A minimum direct gap of 1.288 eV, within 0.080 eV, is sought among 12 crystals of space group I-42d. The minimum direct gap of each candidate is obtained separately from an HSE06@PBE calculation in GPAW 26.7.0. Structural relaxation was done separately, with PBE, prior to the calculations reported here.

For each candidate, the table gives the mean atomic mass, which is known in advance.

| candidate | mean atomic mass (u) |
|---|---|
| KInSe2 | 78 |
| NaS2 | 29 |
| AlAgS2 | 50 |
| SnS2 | 61 |
| MgZnO2 | 30 |
| MgSnP2 | 51 |
| MgGeP2 | 40 |
| ZnCl2 | 45 |
| SnO2 | 50 |
| SiPbC2 | 65 |
| InAgS2 | 72 |
| LiInTe2 | 94 |

Earlier results for crystals of space group I-42d point to a tendency for the minimum direct gap to be smaller when the mean atomic mass is higher, and the search makes use of this.

The calculation for MgZnO2, the first candidate, yields a minimum direct gap of 3.655 eV.

Since the result lies above the target, the next candidate should have a higher mean atomic mass. The crystal InAgS2, with 72 u, gives 1.322 eV.

The result lies within the allowed deviation from the target, and this crystal ends the search.